Screening crystals of space group Cmcm for a crystal with a given band gap

Using PBE in GPAW, we compute the band gap of 10 crystals of space group Cmcm one by one until a candidate reaches 1.029 eV within 0.100 eV. A preceding relaxation with PBEsol provides the crystal structures used here. The following table gives the known mean atomic mass of each candidate.

```
candidate  mean atomic mass (u)
FeSb                       88.8
MoB                        53.4
RbY2CuS4                   56.9
MgTi2O5                    25.0
CoB                        34.9
HfTiNbN3                   60.2
Ta3N5                      76.6
NiB                        34.8
NaNbO3                     32.8
Na2SO4                     20.3
```

The choice of candidates follows a trend seen in earlier results for crystals of space group Cmcm. In these, a higher mean atomic mass usually comes with a smaller band gap.

Our first calculation, for MgTi2O5, gives 2.856 eV. The result lies above the target, which points to RbY2CuS4 with its higher mean atomic mass of 56.9 u. It yields 0.959 eV. This crystal is therefore the one we look for, and the search ends.